This section searches 10 crystals with the Heusler structure for a density of 9.830 g/cm³, with a tolerance of 0.200 g/cm³. The density is calculated for each candidate in turn, with r2SCAN in VASP 6.6.1. For each candidate, the mean atomic mass is already known:

| candidate | mean atomic mass (u) |
|---|---|
| LiGa2Ni | 51.3 |
| HfAlNi2 | 80.7 |
| Sr2AuAs | 111.8 |
| InCuPd2 | 97.8 |
| LiAlCu2 | 40.3 |
| LiGa2Pt | 85.4 |
| AlCuRu2 | 73.2 |
| LiGa2Pd | 63.2 |
| Al2CoNi | 42.9 |
| Ca2AuP | 77.0 |

The choice is guided by a trend seen in earlier results for crystals with the Heusler structure: those with a higher mean atomic mass mostly show a higher density.

Starting with LiGa2Pd, the density comes out at 7.363 g/cm³.

Too low, so LiGa2Pt is tried next, with a higher mean atomic mass of 85.4 u. Its result is 9.971 g/cm³.

This is the crystal the search was looking for, found after two runs.